In this example, the pressure is sought at which the lattice parameter c of Cs2HgPbBr6 (P4/mmm) reaches 11.13 Å, within 0.03 Å. The question is answered by calculations with PBE in VASP 6.6.1. It should be kept in mind that runs are possible at 0, 1.5, 3 and 6 GPa and at no other settings.

The search is started at 0 GPa, where 11.51 Å is obtained. A value that is too high has been obtained. As pressure usually shortens the lattice parameters, the next run is made at 3 GPa. This run yields 11.14 Å. The required accuracy has been reached, and the search is finished with two runs.